A target elastic constant C11 among crystals of space group P3m1 that contain tellurium

The search looks among 11 crystals of space group P3m1 that contain tellurium for one with an elastic constant C11 of 67 GPa, within 1 GPa. Each candidate is calculated in turn with PET-MAD-S 1.6 in UPET.

Earlier calculations provide the volume per atom of all candidates. They are collected in the table below.

| candidate | volume per atom (Å³) |
|---|---|
| GaCuTeSe | 24.683 |
| Zn3Hg3Te5Se | 30.959 |
| Mg2Zn3CdTe6 | 31.263 |
| Cd4TeSeS2 | 28.454 |
| Mg4TeS3 | 25.100 |
| Mg2Zn2TeSe3 | 26.071 |
| Mg4TeSe2S | 27.085 |
| Zn3Te2Se | 26.566 |
| Zn4TeS3 | 21.711 |
| MgCdHgTe3 | 34.824 |
| Hg4TeSe2S | 30.241 |

In crystals of space group P3m1 that contain tellurium, the volume per atom and the elastic constant C11 mostly move in opposite directions, as earlier results show. Those with a larger volume per atom thus tend to have a lower elastic constant C11. This guided the search.

GaCuTeSe is calculated first. Its elastic constant C11 comes out as 95 GPa. The result is above the target. So the next candidate has a larger volume per atom: Mg2Zn3CdTe6, at 31.263 Å³. It gives 68 GPa. This crystal is the one sought. The search needed two runs in total.